For RuAsP (Pmn2_1), we search for the strain along [001] under uniaxial stress that yields a volume per atom of 15.837 Å³, allowing a deviation of 0.010 Å³. Each trial is a calculation with PBE in VASP 6.6.1. The settings available for the runs are limited to -2.25, -1.5, -0.75 and 0 %.

Starting at 0 %, we obtain 15.912 Å³. The result up to this point is too high. It is known that stretching a crystal usually gives it more volume, so the setting has to be shifted accordingly, and with −1.5 % the calculation gives 15.753 Å³. A linear estimate from the last two runs places the target at roughly −0.71 %, so the next run is at the nearest available setting, −0.75 %. It gives 15.830 Å³. That is within the tolerance around the target of 15.837 Å³, which brings the search to an end.

All of the calculations mentioned above appear in the table below, listed in the order in which they were run.

| strain (%) | volume per atom (Å³) |
|---|---|
| 0 | 15.912 |
| −1.5 | 15.753 |
| −0.75 | 15.830 |